Target: a band gap of 4.26 eV ± 0.02 eV for MgO (rock salt), by adjusting the biaxial strain in the (001) plane. Calculations: PBE, FLEUR. Runs are restricted to -1.6, -0.8, 0, +0.8 and +1.6 %, and no other settings can be requested.

Starting at +0.8 %, the result is 4.38 eV. Too high, but one run alone gives no direction. A second run at -0.8 % gives 4.58 eV. A straight line through the last two runs reaches the target at about +1.76 %. The nearest available setting is +1.6 %, which gives 4.27 eV. This matches the target of 4.26 eV within tolerance. The search stops after three runs.

The following table gives every run from this page in the order it was made.

```
strain (%)  band gap (eV)
0.8                  4.38
-0.8                 4.58
1.6                  4.27
```